Searching among lead-doped crystals for a target substitution energy

Which of 10 lead-doped crystals has a substitution energy of 1.303 eV, to within 0.200 eV? To answer this, the substitution energy is calculated with MACE-MPA-0 in MACE 0.3.16 for one candidate at a time. Earlier calculations provide the distance to the site's neighbours for every candidate, as given in the following table.

```
candidate,crystal structure,defect,mean distance to neighbours (Å)
InAgS2,I-42d,"Pb-doped, cell of 32 atoms",2.8548
GaAlP2,P3m1,"Pb-doped, cell of 36 atoms",2.6860
Ti,P6/mmm,"Pb-doped, cell of 36 atoms",3.0268
LiAl4Cu3O8,C2,"Pb-doped, cell of 32 atoms",2.4080
AlAgHg2S4,I-42m,"Pb-doped, cell of 40 atoms",2.8916
GaInP2,P-4m2,"Pb-doped, cell of 32 atoms",2.6985
TaInSi2O8,I-4m2,"Pb-doped, cell of 48 atoms",2.3303
GaAlN2,P3m1,"Pb-doped, cell of 32 atoms",2.1765
HgS,zinc blende,"Pb-doped, cell of 32 atoms",2.8106
InGaZnO4,R3m,"Pb-doped, cell of 28 atoms",2.1741
```

In earlier results for lead-doped crystals, the distance to the site's neighbours and the substitution energy mostly move in opposite directions, those with a larger distance to the site's neighbours having a lower substitution energy. This serves as a guide to the choice.

The first calculation, for Pb-doped GaAlP2, gives a substitution energy of 2.393 eV.

Since the value exceeds the target, the next candidate should have a larger distance to the site's neighbours. The choice falls on Pb-doped InAgS2 (2.8548 Å), which gives 0.244 eV.

Drawing a straight line through the two most recent results, the target corresponds to a distance to the site's neighbours of approximately 2.7716 Å. The closest remaining candidate is Pb-doped HgS, at 2.8106 Å, which gives -0.218 eV.

Contrary to the rule of thumb, the calculation for Pb-doped HgS moves the result away from the target, so factors other than the distance to the site's neighbours must play a part. The search continues. To raise the result, the search moves to a smaller distance to the site's neighbours, selecting Pb-doped GaInP2 (2.6985 Å). The value obtained is 1.409 eV.

This crystal is therefore the one sought, and the search ends.